Search over strain along a shortest lattice vector under uniaxial stress for SnS2 (single layer). Goal: maximum zone-centre phonon frequency without LO shift 343.75 cm⁻¹ ± 0.50 cm⁻¹. Each run uses PBE in SIESTA. The available settings are limited to 0, +1, +2 and +4 %.

The first run, at +4 %, gives 336.14 cm⁻¹.

The first run used the setting at one end of the range, and its value came out too low. That leaves only the settings on one side, so +1 % is tried next. It gives 343.46 cm⁻¹.

This meets the target of 343.75 cm⁻¹ within tolerance, so no further runs are needed.